The task: find the biaxial strain in the (10-10) plane at which MgZnSeS (R3m) has an in-plane stress of 0.9 GPa, give or take 0.2 GPa. Each trial is a PBEsol calculation run in GPAW 26.7.0. Only the settings -2, -1, +1 and +2 % are open to us, so we work with these.

As a starting point we take -1 %, which gives -1.0 GPa. So far the result is too low. Here it helps that more stretching needs more tensile stress. Following that, we move to +2 %, which gives 1.9 GPa. Drawing a straight line through the last two points, we expect the target near +1.0 %. We run the closest setting, +1 %, and get 0.9 GPa. That is within the tolerance of the target, so no further runs are needed.

The table below lists every run described above, in the order in which it was made.

```
strain (%)  in-plane stress (GPa)
-1                           -1.0
2                             1.9
1                             0.9
```